For TiNiGe (Pnma), we searched for the share of Ge replaced by Si yielding a formation energy of -0.8055 eV/atom within 0.0080 eV/atom, with each run calculated at the PBE level in GPAW 26.7.0. Runs can be carried out only at 0, 25, 50, 75 and 100 %, with no intermediate settings.

A first calculation at 50 % gives a value of -0.7614 eV/atom. With the value above the target and only one point available, we added a run at 25 %, which yields -0.7202 eV/atom.

A straight line through the last two runs reaches the target at about 77 %. The nearest available setting is 75 %, which gives -0.8036 eV/atom. With this result inside the tolerance, the search stops, having taken three runs in total.